Biaxial strain in the (001) plane required for a target band gap in Ge3SnTeSe3 (Pm)

The question considered is which biaxial strain in the (001) plane brings the band gap of Ge3SnTeSe3 (Pm) to 0.64 eV, with a tolerance of 0.01 eV. It is answered by LDA calculations in GPAW. Structural relaxation was carried out separately, with r2SCAN+rVV10, before the properties were computed. Results exist for the settings -1.2, 0, +1.2 and +2.4 % only. Intermediate settings were not computed.

The first run, at 0 %, gives 0.49 eV. This is below the target. Since one run does not show which direction to take, a second run is made at +2.4 %, giving 0.65 eV. The result is close enough to 0.64 eV, so no further runs are needed. The search took two runs. An interpolation between the runs places the exact value of 0.64 eV near +2.25 %.